Among 11 crystals that contain sodium, we seek one with a density of states near the Fermi level of 0.81 states/eV per atom (within 0.02 states/eV per atom). Candidates are calculated singly, with PBEsol in ABINIT 10.8.3, until one meets this.

The mean atomic mass is already known for every candidate and is listed in the table below.

```
candidate	structure	mean atomic mass (u)
NaFeAs	P4/nmm	51
NaLiTa2Se6	Cmmm	87
NaInO	P4/mmm	51
NaIn	Fd-3m	69
NaAu2	cubic Laves	139
KNaVF6	F-43m	25
NaSi	rock salt	26
NaCoO2	Pmmn	28
NaAg2	cubic Laves	80
NaSr	CsCl type	55
NaSi	CsCl type	26
```

Among crystals that contain sodium, a higher mean atomic mass has mostly gone together with a lower density of states near the Fermi level in earlier results, and this is used to choose among the candidates.

Starting with NaAg2, we obtain a density of states near the Fermi level of 0.27 states/eV per atom. As the result lies below the target, the next choice is KNaVF6, with a lower mean atomic mass of 25 u. It gives 0.82 states/eV per atom. KNaVF6 meets the target with 0.82 states/eV per atom, after two runs.